## Searching among sheets that contain bismuth for a given ionisation energy

We look for an ionisation energy of 5.760 eV, within 0.030 eV, among 13 sheets that contain bismuth. The candidates are calculated one after the other with HSE06@PBE, run in GPAW. The atomic positions and cell shapes had already been relaxed with PBEsol. The present calculations start from those structures. Earlier calculations provide a useful starting point. The table lists the band gap of every candidate.

```
candidate      band gap (eV)
Bi4Sb2Te7S2             1.09
YBiCl2O2                4.97
SrBi2Te4                1.75
BiSb3S6                 1.25
Bi2Te2S                 1.53
SrBiS2F                 1.15
Bi4Sb4Te4Se7S           1.42
Bi6Te6SeS2              1.47
HgBiSeS2                1.36
Bi4Sb2Te9               1.21
HgBiSe2S                1.32
Bi6Te6Se2S              1.41
Bi4Sb2TeS8              1.21
```

Among sheets that contain bismuth, a larger band gap has mostly gone with a higher ionisation energy in earlier results. This helps us decide which candidate to try. We start the search with SrBi2Te4 and obtain 5.876 eV. That is too high, so next we pick a crystal with a smaller band gap: Bi2Te2S, at 1.53 eV. It gives 5.777 eV. We are now within the tolerance, so this is the crystal the search was meant to find.